Among 11 crystals of space group Imm2, one with a minimum direct gap of 1.07 eV, to within 0.04 eV, is sought. Each candidate is calculated in turn with r2SCAN+D3(BJ) in GPAW. The crystal structures were relaxed beforehand with PBE.

For each candidate, the mean atomic mass is known in advance:

```
candidate    mean atomic mass (u)
GaIn2AsP2                      73
Ga3AsP2                        58
AlGaTlP3                       66
AlGa4P5                        46
Li3SiC2                        12
NaLiC2                         13
Zn2CdTeS2                      72
Al2Ga3As3P2                    55
AlGa2As3                       65
CaZn2TeS2                      60
Li3SnC2                        27
```

The choice among crystals of space group Imm2 is guided by earlier results. Within crystals of space group Imm2, a higher mean atomic mass mostly comes with a smaller minimum direct gap. A first calculation for GaIn2AsP2 yields 0.59 eV. With the value too low, the next candidate is CaZn2TeS2, with a lower mean atomic mass (60 u). It yields 1.26 eV. A straight line through the last two results puts the target at a mean atomic mass of about 64 u. AlGa2As3 comes nearest among those left, at 65 u, and gives 1.15 eV. Since the value is above the target, AlGaTlP3 is chosen for its higher mean atomic mass of 66 u. Its result is 1.08 eV. This is the crystal that was looked for, and the search ends.